# Finding the share of Ag replaced by Li at which AgCl (rock salt) reaches a chosen band gap

Using VASP and r2SCAN+D3(BJ), we look for the share of Ag replaced by Li at which the calculated band gap of AgCl (rock salt) equals 1.534 eV, allowing a deviation of 0.040 eV. You are limited to the settings 0, 25, 50, 75 and 100 %, and no runs can be made at values in between.

We begin with a run at 0 %, which gives 1.422 eV. Run one took an extreme setting and fell short. Settings on one side are all that is left. Trying 50 % gives 1.921 eV. The target now lies between the results at 0 % and 50 %, so we try 25 %, which lies between them. It gives 1.632 eV. The search ends without a match. The neighbouring settings 0 % and 25 % give results on either side of the target of 1.534 eV, but neither falls within the tolerance. The closer of the two is 25 %, with 1.632 eV, and a straight line between the two results would reach the target at about 13 %.

The table below lists every run described above, in the order in which it was carried out.

| share replaced (%) | band gap (eV) |
|---|---|
| 0 | 1.422 |
| 50 | 1.921 |
| 25 | 1.632 |